In this example we search 8 crystals of space group R32 that contain oxygen for one with a band gap of 3.728 eV, within 0.200 eV. Each candidate's band gap is calculated in turn with revTPSS in VASP. The crystal structures used here had already been relaxed with PBE, which is a different method.

The following table gives the mean atomic mass of each candidate. These values are already known.

```
candidate    mean atomic mass (u)
BaZrAl2O6                    37.9
Ba2Au3Sb3O8                  84.9
MgZrAl2O6                    26.5
CaRu2SnO6                    45.7
VCrO3                        30.2
CaHfRu2O6                    51.7
ZrAl2PbO6                    44.8
LaYAl2O6                     37.8
```

Earlier results for crystals of space group R32 that contain oxygen show that those with a higher mean atomic mass mostly have a smaller band gap. We use this to guide our choice.

We start with CaHfRu2O6, whose band gap comes out as 0.000 eV. That is too low, so we pick a crystal with a lower mean atomic mass: VCrO3, whose mean atomic mass is 30.2 u. It gives 0.147 eV. The result is below the target, so the next candidate should have a lower mean atomic mass. We choose MgZrAl2O6, with 26.5 u, and get 3.829 eV. This is close enough, so this crystal is our answer after three runs.